On the biaxial strain in the (001) plane needed for a given strain normal to the plane in Nb5VN3 (Cm)

Calculations with PBE in Quantum ESPRESSO 7.5 are used to find at which biaxial strain in the (001) plane the strain normal to the plane of Nb5VN3 (Cm) comes to 1.31 %, within 0.10 %. Runs could be performed at -1.5, -0.75, +0.75 and +1.5 % and at no other settings.

The search begins at +1.5 %, which gives -1.24 %. Here the value was too low, and a crystal that is stretched in a plane usually gets thinner across it. The next setting chosen on that basis was -0.75 %, giving 0.62 %. The last two runs, joined by a straight line, point to about -1.58 %. The closest available setting, -1.5 %, gives 1.26 %. That result is within the tolerance, and no further runs were needed.